Problem: at which biaxial strain in the (0001) plane does the volume per atom of SiO2 (P6_3/mmc) reach 17.770 Å³, to within 0.060 Å³? We answer this with Vashishta calculations in LAMMPS. Keep in mind that calculations are available only at -2.4, -1.2, 0, +1.2 and +2.4 %, so the answer has to be one of these settings.

Starting at 0 %, we find 17.144 Å³.

So far the result is too low. Recall that stretching a crystal usually gives it more volume. Following that, we try +1.2 % next and obtain 17.456 Å³.

A linear estimate from the last two points puts the target near +2.4 %. We take the closest setting, +2.4 %, and obtain 17.764 Å³.

That is within the tolerance, which ends the search after three runs.